I looked for the pressure at which the lattice parameter c of GeO2 (rutile) comes to 2.8712 Å, within 0.0009 Å, using PET-OMAD-S in UPET 0.3.1. Runs are possible only at 0, 3, 6 and 9 GPa.

The first setting is 0 GPa. The result is 2.8839 Å. The value so far is too high. Since pressure usually shortens the lattice parameters, the next run was 6 GPa, which gave 2.8715 Å. That is close enough to 2.8712 Å, so no further runs are needed.